Here is how I searched the 10 crystals of space group I-4m2 that contain antimony for one with a density of 5.71 g/cm³, to within 0.10 g/cm³. Each density was calculated separately with PBE in the unnamed plane-wave code. Below is a table of the candidates with their mean atomic mass, known in advance.

```
candidate    mean atomic mass (u)
FeSbO4                         40
GeBiSbTe4                     131
MnPtSb                        124
Al5BiSb4                       83
AlGa4Sb5                       91
Al3SbAs2                       59
PbSb2Te4                      137
GaIn4Sb3As2                   104
Tl5BiSb4                      172
In3Sb2As                      110
```

Since earlier results for crystals of space group I-4m2 that contain antimony show that a higher mean atomic mass mostly comes with a higher density, I let this guide the choice. I started with GaIn4Sb3As2, whose density came out at 5.36 g/cm³. The value fell short, so I went on to In3Sb2As, whose mean atomic mass of 110 u is higher. It came out at 5.37 g/cm³. This was too low, which called for a higher mean atomic mass. I chose MnPtSb at 124 u, and the result was 10.09 g/cm³. The short answer is that we did not find it. Everything we have computed points to a mean atomic mass between 110 u and 124 u, and the rule guiding the search says the same, yet no remaining candidate sits in that interval. Across all three runs, the result that came closest was that of In3Sb2As, with 5.37 g/cm³.